At what biaxial strain in the (0001) plane does the mean nearest-neighbour distance of NbWS4 (P-6m2) reach 2.455 Å, within 0.002 Å? This is determined by calculations with PBE+D3(BJ) in VASP. The available settings are limited to 0, +1, +2 and +3 %, and no runs can be made at other values.

A first run is made at 0 %. It gives 2.435 Å. The value obtained is too low. Physically, stretching a crystal usually moves its atoms apart. The search accordingly proceeds to +1 %, with a result of 2.442 Å. The last two runs, joined by a straight line, point to about +2.9 %. At +3 %, the nearest setting available, the result is 2.458 Å. The runs at +1 % and +3 % lie on either side of the target. The next run, at +2 %, gives 2.450 Å. Result: no setting found. The target (2.455 Å) lies between the values from +2 % and +3 %, two neighbouring settings, and both miss the tolerance. The closest value is 2.458 Å, from +3 %. A linear estimate between them gives about +2.6 %.